We look for a crystal with a work function of 3.8 eV within 0.1 eV among 11 films with (100) faces. Each candidate gets its own PBE calculation in GPAW 26.7.0.

For each candidate, the table gives the mean nearest-neighbour distance known from earlier calculations.

```
candidate,crystal structure,film,mean nearest-neighbour distance (Å)
YScAlGe2Sn(100),–,"10 Å, Sc at the surface",2.800
Ni2Cu5(100),C2/m,7.9 Å,2.468
Nb2W2Mo(100),C2/m,6.6 Å,2.639
Y2AlGe2Sn(100),–,"10 Å, Y at the surface",2.862
NbAs(100),I4_1md,3.5 Å,2.528
Al5Ni(100),C2/m,20.0 Å,2.619
TiTaSi2Ge2(100),C2,8.6 Å,2.606
Co2NiB3(100),–,"8 Å, Ni at the surface",1.927
Zn3Ge(100),I4/mmm,6.0 Å,2.748
CaBe2Ge2(100),P4/nmm,12.1 Å,2.469
TaNbN2(100),Amm2,7.4 Å,2.144
```

We let earlier results guide the choice: for films with (100) faces, the work function is mostly smaller where the mean nearest-neighbour distance is larger.

1. The search begins with Co2NiB3(100) and obtains 4.5 eV.
2. Since the value is too high, we choose CaBe2Ge2(100), with a larger mean nearest-neighbour distance of 2.469 Å, and obtain 3.9 eV.

That matches the target 3.8 eV within the tolerance, and the search stops at this crystal after two runs.